The aim is to find, by calculation with PBEsol in GPAW, the biaxial strain in the (001) plane for which the density of In2SiGeO7 (Cm) equals 5.520 g/cm³ within 0.008 g/cm³. Calculations are available at -3, -2, -1 and 0 % and at no other settings.

A first calculation is made at -1 % and returns 5.417 g/cm³. The value so far is too low. Since stretching a crystal usually lowers its density, the next setting is -3 %, which gives 5.526 g/cm³. With this result inside the tolerance, the search stops here, having taken two runs. An interpolation between the runs places the exact value of 5.520 g/cm³ at about -2.89 %.